Finding the right biaxial strain in the (001) plane for a target volume per atom in SrIr2 (cubic Laves)

My question here is simple: what biaxial strain in the (001) plane brings the volume per atom of SrIr2 (cubic Laves) to 18.95 Å³, give or take 0.05 Å³? To find out, I ran PBEsol calculations in the unnamed plane-wave code. I could only run the calculations at -3, -1.5, 0, +1.5 and +3 %, so the answer has to come from those settings.

At 0 %, the result is 18.58 Å³. So far the value was too low. It is well established that stretching a crystal usually gives it more volume, so the next setting to try was +1.5 %, and it gave 18.82 Å³. The linear estimate from the last two runs is about +2.3 %. The nearest setting I can use is +3 %, which gives 19.09 Å³. In the end no setting did the job. +1.5 % and +3 % are neighbours in the range, and the target of 18.95 Å³ lies between their results, but neither lands within the tolerance. The closer of the two is +1.5 %, with 18.82 Å³. A straight line between them would reach the target at about +2.2 %.